The aim is to identify, among 14 crystals of three elements, a crystal with a band gap within 0.070 eV of 1.759 eV. The band gap is obtained with WC in GPAW 26.7.0 for a single candidate at a time. The table below gives, for each candidate, the formation energy obtained in earlier calculations.

| candidate | structure | formation energy (eV/atom) |
|---|---|---|
| TiRu2W | P4/mmm | −0.26 |
| CaPbBi2 | P4/mmm | −0.43 |
| SrAg2Te2 | P-3m1 | −0.71 |
| HfW3C2 | P6_3/mmc | 0.09 |
| GaInN2 | P3m1 | −0.19 |
| AgBO2 | I-42d | −1.43 |
| ZrSi5C6 | P31m | −0.17 |
| ScAlN2 | R-3m | −1.64 |
| Ti2NiW | P4/mmm | −0.22 |
| YPbBi2 | P4/mmm | −0.41 |
| SrCu2O2 | I4_1/amd | −1.38 |
| Zn6SeS5 | P3m1 | −0.80 |
| GaBN2 | R3m | −0.47 |
| Cr3GaN | Pm-3m | −0.33 |

The choice follows a trend seen in earlier results for crystals of three elements, in which a higher formation energy mostly goes with a smaller band gap.

The first candidate is GaInN2, for which the band gap comes out as 0.261 eV.

As the result falls short of the target, the next candidate should have a lower formation energy. SrCu2O2, with −1.38 eV/atom, gives 1.731 eV.

Since this result is within the tolerance, the crystal in question is the one looked for.